Among 11 films with (11-20) faces that contain nitrogen, we look for a band gap of 0.97 eV within 0.10 eV. Candidates are run one after another, with r2SCAN+rVV10 in the unnamed plane-wave code. For each candidate, the mean nearest-neighbour distance is known from earlier calculations:

| candidate | crystal structure | film | mean nearest-neighbour distance (Å) |
|---|---|---|---|
| LaY4N5(11-20) | R-3m | 5.3 Å | 2.331 |
| WMoN2(11-20) | P3m1 | 4.4 Å | 1.960 |
| ZrZnN2(11-20) | P3m1 | 8.2 Å | 1.964 |
| ScInN2(11-20) | – | 7 Å, Sc at the surface | 2.059 |
| ZnMoN2(11-20) | P6_3/mmc | 4.3 Å | 1.886 |
| NbN(11-20) | WC type | 8.8 Å | 2.153 |
| Al2PN(11-20) | P3m1 | 7.0 Å | 1.956 |
| MgCN2(11-20) | P6_3/mmc | 8.1 Å | 1.444 |
| YScIn2N4(11-20) | – | 7 Å, Y at the surface | 2.105 |
| Y2ScGaN4(11-20) | R3m | 8.2 Å | 2.139 |
| Al3GaP2N2(11-20) | P3m1 | 5.2 Å | 2.024 |

We use a trend from earlier results for films with (11-20) faces that contain nitrogen: where the mean nearest-neighbour distance is larger, the band gap is mostly smaller.

For Al2PN(11-20), the first candidate, the band gap is 1.94 eV. Too high. Next is NbN(11-20), whose mean nearest-neighbour distance is larger, at 2.153 Å. The result is 0.00 eV. A straight line through the last two results puts the target at a mean nearest-neighbour distance of about 2.054 Å. Of the remaining crystals, ScInN2(11-20) comes nearest (2.059 Å). It gives 1.65 eV. A line through the last two points suggests a mean nearest-neighbour distance of roughly 2.098 Å. Among those left, YScIn2N4(11-20) is closest at 2.105 Å and gives 1.46 eV. Since the result is too high, the next candidate has a larger mean nearest-neighbour distance: Y2ScGaN4(11-20), at 2.139 Å, giving 0.98 eV. This crystal is the one we were looking for.